**LaTaCd2N4 (I-4m2): locating the pressure that yields a chosen volume per atom**

The question is at which pressure the volume per atom of LaTaCd2N4 (I-4m2) reaches 13.80 Å³, within 0.05 Å³. Calculations with MACE-MPA-0 in MACE 0.3.16 are used to answer it. Only the settings 0, 3, 6 and 12 GPa were available for the calculations.

The series began at 0 GPa, with a result of 14.33 Å³.

It is known that pressure lowers the volume per atom. As the present value is too high, the search moved to 6 GPa, which gave 13.78 Å³.

This result falls within the accepted tolerance around the target of 13.80 Å³. No further setting was tested.

Exactly 13.80 Å³ would correspond to approximately 5.78 GPa, by interpolation between the runs.